For SiGe (wurtzite), we search for the strain along [1-100] under uniaxial stress that brings the maximum zone-centre phonon frequency without LO shift to 460.10 cm⁻¹ within 0.80 cm⁻¹. Each run is a Tersoff calculation in LAMMPS 22 Jul 2025. Keep in mind that calculations can be run only at -2, -1, 0, +1 and +2 %, so the answer has to be one of these settings.

At 0 %, the first calculation gives 446.54 cm⁻¹. The value is below the target. With only one point we cannot tell the direction, so we try -1 % next and get 453.55 cm⁻¹. A straight line through the last two runs reaches the target at about -1.9 %. The nearest available setting is -2 %, which gives 459.83 cm⁻¹. Since this is within the tolerance, we stop here.